The target is a volume per atom of 22.85 Å³ for In2Se3 (P-3m1), to within 0.20 Å³. The setting varied is share of In replaced by Ga, and each run uses rev-vdW-DF2 in VASP. Calculations are available only at the following settings: 0, 33.3, 66.7, 83.3 and 100 %.

A first calculation at 66.7 % returns 23.67 Å³.
Since one run cannot show the direction, a second is made at 83.3 % after this high value. It returns 22.98 Å³.
With that, the result lies within the tolerance, and the search stops after two runs.